**Selecting among crystals that contain aluminium by elastic constant C33**

Task: find which of 11 crystals that contain aluminium has an elastic constant C33 of 132.78 GPa, within 10.00 GPa. Elastic constant C33 is calculated one candidate at a time with PBEsol in the unnamed plane-wave code. The table lists the formation energy of every candidate, taken from earlier calculations.

```
candidate,formation energy (eV/atom)
Al5InAsN5 (P3m1),-0.8816
AlIn3O6 (R3),-1.9539
Al3NiIrRu (P4mm),-0.7791
Al2GaInSb4 (P-4m2),-0.0977
SrZrAl2O6 (P4/mmm),-3.0259
Ta3Al5 (P4/mmm),-0.2274
Sc2AlIn2N5 (R3m),-0.9373
AlCu2Ag (P4mm),-0.0800
Ti2Al3C4 (P6_3/mmc),-0.4324
AlGa2In3P6 (P3m1),-0.2980
Al2BiP (P3m1),-0.1146
```

Earlier results for crystals that contain aluminium show that those with a higher formation energy mostly have a lower elastic constant C33. This guides the choice of the next candidate.

The first candidate is Ti2Al3C4, with an elastic constant C33 of 345.44 GPa.

AlCu2Ag follows, chosen for its higher formation energy of −0.0800 eV/atom. Result: 138.28 GPa.

The target is met by AlCu2Ag: 138.28 GPa.